The aim is to find the pressure at which the change in volume per atom of NaNO3 (R-3c) reaches -16.34 %, within 0.50 %. Calculations with PBEsol in VASP are used to answer this. Because the runs were restricted to 2, 4, 6 and 8 GPa, intermediate settings are not considered here.

A first calculation is made at 2 GPa and gives -6.03 %. Because the opening run at the extreme end of the range already produced a value above the target, the search could move in one direction only. At 4 GPa the result was -10.36 %. A straight line through the last two runs reaches the target at about 6.8 GPa. The nearest available setting is 6 GPa, which gives -13.68 %. According to a linear estimate from the last two runs, the target lies at about 7.6 GPa. A run at the nearest available setting, 8 GPa, gives -16.45 %. Since the target of -16.34 % is met within the tolerance, the search stops here.